**Which share of Si replaced by P gives Si8GeC7 (Pm) the lattice parameter b we want?**

I want the lattice parameter b of Si8GeC7 (Pm) to come to 3.1201 Å, within 0.0006 Å, and I search for the share of Si replaced by P that achieves this with SevenNet-l3i5 calculations in SevenNet. For this exercise, runs are possible at 0, 3.12, 6.25 and 12.5 % only.

My first run, at 12.5 %, gives 3.1177 Å. Too low on the first run, at a setting that cannot be pushed further: so the remaining candidates all lie on one side. The next run uses 3.12 % and gives 3.1197 Å. That is within the tolerance, which ends the search.